Screening crystals that contain nitrogen for a given value of maximum zone-centre phonon frequency without LO shift

Among 12 crystals that contain nitrogen, the aim is to find a crystal with a maximum zone-centre phonon frequency without LO shift of 628.39 cm⁻¹, within 7.00 cm⁻¹. The calculations use PET-OMAD-S in UPET and treat one candidate at a time. Earlier calculations provide the mean nearest-neighbour distance for every candidate, as listed in the table.

```
candidate	mean nearest-neighbour distance (Å)
NbSiN2 (I4_1/amd)	1.923
LaIn2N3 (P-3m1)	2.388
TiSnN2 (Ima2)	1.995
YSc2N3 (P-3m1)	2.285
Sc2Al3In3N8 (Cmm2)	2.000
YSc4In2N7 (R3m)	2.271
In6AsPN4 (P3m1)	2.245
AlSbAsN (P3m1)	2.163
YSc6InN8 (Cmmm)	2.237
TiNb2Mo3N6 (P3m1)	2.160
GaAlN2 (P3m1)	1.909
YAl2Ga3N6 (P-4m2)	1.958
```

Since earlier results for crystals that contain nitrogen show that those with a larger mean nearest-neighbour distance mostly have a lower maximum zone-centre phonon frequency without LO shift, the mean nearest-neighbour distance of each candidate offered a guide to where its maximum zone-centre phonon frequency without LO shift would lie.

The first result is that of TiSnN2: 779.49 cm⁻¹. With the value too high, a candidate with a larger mean nearest-neighbour distance follows. LaIn2N3, whose mean nearest-neighbour distance is 2.388 Å, gives 570.71 cm⁻¹. According to a straight line through the last two results, a mean nearest-neighbour distance of about 2.279 Å should meet the target. The closest of the remaining crystals is YSc2N3, with 2.285 Å, which gives 632.91 cm⁻¹. This is the crystal sought, since its result meets the target of 628.39 cm⁻¹.